Determination of the pressure at which RbK2BiCl6 (Fm-3m) attains a prescribed density

For RbK2BiCl6 (Fm-3m), the pressure is sought at which the density equals 2.77 g/cm³ within a tolerance of 0.02 g/cm³. The calculations are done with optB88-vdW in SIESTA. Only the settings 0, 1.5, 3 and 4.5 GPa are available for the runs.

The initial calculation at 0 GPa yields 2.59 g/cm³.

It is known that pressure raises the density. As the value so far is too low, the next setting lies on the side this indicates, and the run at 1.5 GPa gives 2.76 g/cm³. This lies within the tolerance of the target value, and no further runs are needed.